## Selecting from platinum-doped crystals by change in volume per atom

This search covers 9 platinum-doped crystals. We seek a change in volume per atom of 0.41 % within 0.08 %. Each candidate is calculated in turn with PBE in the unnamed code.

The distance to the site's neighbours of the candidates, from earlier calculations, is listed below.

```
candidate	crystal structure	defect	mean distance to neighbours (Å)
CoSi2	fluorite	Pt-doped, cell of 24 atoms	2.475
SrPd2As2	P4/mmm	Pt-doped, cell of 30 atoms	2.573
MnFe2Ni9	Cmmm	Pt-doped, cell of 24 atoms	2.578
Co3IrSi4	R3	Pt-doped, cell of 32 atoms	2.634
Fe2Ni	I4/mmm	Pt-doped, −2% biaxial strain in the (001) plane, cell of 27 atoms	2.566
Co2NiSi6	I4/mmm	Pt-doped, cell of 45 atoms	2.473
AuIrMo6	Pm-3	Pt-doped, cell of 32 atoms	2.799
Al4CuIr	R-3m	Pt-doped, cell of 24 atoms	2.570
HfFe2	cubic Laves	Pt-doped, cell of 24 atoms	2.566
```

Earlier results for platinum-doped crystals show that a larger distance to the site's neighbours mostly goes with a smaller change in volume per atom. This guides the choice.

1. For Pt-doped CoSi2, the first candidate, the change in volume per atom is 2.99 %.
2. Too high, so a crystal with a larger distance to the site's neighbours is tried: Pt-doped AuIrMo6, at 2.799 Å, which gives -0.44 %.
3. Since the value is too low, we try Pt-doped Co3IrSi4. Its distance to the site's neighbours of 2.634 Å is smaller. The result is 0.36 %.

The result is close enough to 0.41 %, so this is the crystal looked for.